**Selecting films with (110) faces that contain tellurium by ionisation energy**

We calculate the ionisation energy of 8 films with (110) faces that contain tellurium one after the other with HSE06 in the unnamed plane-wave code, until a value lies within 0.040 eV of 6.030 eV. The table below lists the band gap of every candidate, taken from earlier calculations.

```
candidate	crystal structure	film	band gap (eV)
GeSn4Te5(110)	I4	13.9 Å	1.2
MgZnTe2(110)	I-42d	11.1 Å	2.9
HgZnTe2(110)	I-42d	13.4 Å	1.6
In2GeTe(110)	I-42d	4.5 Å	1.8
Ga2GeTe(110)	I-42d	12.6 Å	1.1
AuSbTe(110)	C2/c	4.2 Å	1.1
MgHgTe2(110)	I-42d	11.4 Å	2.1
ZnBeTe2(110)	I-42d	8.3 Å	2.8
```

For films with (110) faces that contain tellurium, earlier results indicate that the ionisation energy is mostly higher where the band gap is larger. The choice of candidates follows this trend. For HgZnTe2(110), the first candidate, the ionisation energy comes out at 5.493 eV. To bring the value up, MgHgTe2(110) is chosen for its larger band gap of 2.1 eV. It yields 5.817 eV. Below target, so the search moves to ZnBeTe2(110), with a larger band gap (2.8 eV), and obtains 5.798 eV. The result for ZnBeTe2(110) moved away from the target, against the rule of thumb, so the band gap is not all that counts. The search continues. Since the value is below the target, the next candidate has a larger band gap: MgZnTe2(110) at 2.9 eV, giving 6.019 eV. With this result the crystal in question is found, after four runs.